Among 15 films that contain zinc, which one reaches an ionisation energy of 4.999 eV, to within 0.070 eV? Candidates are calculated one by one with PBE in VASP 6.6.1.

The band gap of each candidate is known from earlier calculations and is listed below.

| candidate | crystal structure | film | band gap (eV) |
|---|---|---|---|
| MgZnO2(10-10) | R-3m | 3.5 Å | 1.39 |
| Mg2ZnO3(001) | Immm | 18.2 Å | 1.46 |
| ZnGeN2(010) | Pna2_1 | 9.7 Å | 1.52 |
| MgZnSe2(10-10) | P6_3mc | 3.6 Å | 2.44 |
| LiZnN(110) | half-Heusler | 7.0 Å | 0.49 |
| ZnSb(010) | Pbca | 11.7 Å | 0.37 |
| ZnHg2Te3(010) | Imm2 | 13.7 Å | 0.53 |
| Zn4CdTe5(100) | I-4m2 | 4.4 Å | 2.09 |
| ZnCdO2(11-20) | P3m1 | 6.9 Å | 0.92 |
| ZnBeSe2(11-20) | P3m1 | 7.7 Å | 2.66 |
| ZnBi(010) | Pbca | 4.1 Å | 0.78 |
| ZnTe(110) | zinc blende | 6.5 Å | 1.70 |
| ZnCdHg2S4(010) | Cm | 8.2 Å | 1.23 |
| Zn5TeSe2S2(11-20) | R3m | 4.0 Å | 2.66 |
| Zn4CdSe5(11-20) | R3m | 8.2 Å | 1.68 |

Among films that contain zinc, the band gap and the ionisation energy have mostly risen together in earlier results: where the band gap is larger, the ionisation energy is usually higher. The search uses this as a guide. I start with ZnBeSe2(11-20), which gives 5.922 eV. Too high, so I pick ZnTe(110), whose band gap is smaller at 1.70 eV. Its result is 5.255 eV. A straight line through the last two results puts the target at a band gap of about 1.33 eV. Of those left, MgZnO2(10-10) comes nearest (1.39 eV). It gives 5.497 eV. The result for MgZnO2(10-10) goes against the guide, so band gap cannot be the only factor. The search continues from here. Since the value is too high, a smaller band gap is needed. ZnCdO2(11-20) has 0.92 eV and gives 5.818 eV. ZnCdO2(11-20) does not follow the rule of thumb: its result moved away from the target. So band gap is not the whole story. The search goes on. Since the value is too high, a smaller band gap is needed. ZnSb(010) has 0.37 eV and gives 4.399 eV. The last two results, on a straight line, call for a band gap near 0.60 eV. ZnHg2Te3(010) comes closest with 0.53 eV and gives 4.997 eV. This is the crystal that was looked for, so the search ends here.